Search over pressure for a target lattice parameter a of KTaSO2 (P4/mmm)

For KTaSO2 (P4/mmm), the pressure is varied until the lattice parameter a comes to 3.97 Å, within 0.01 Å. The calculations use SevenNet-l3i5 in SevenNet. The choice of setting is restricted to 0, 5, 10, 15 and 20 GPa.

A first calculation at 0 GPa yields 4.06 Å.
The current value is too high. Since pressure usually shortens the lattice parameters, the next run uses 10 GPa, which gives 4.00 Å.
A linear estimate from the last two runs puts the target near 15.0 GPa. The next run is at 15 GPa, the closest setting available, and gives 3.97 Å.
This is within the tolerance, and the search ends after three runs.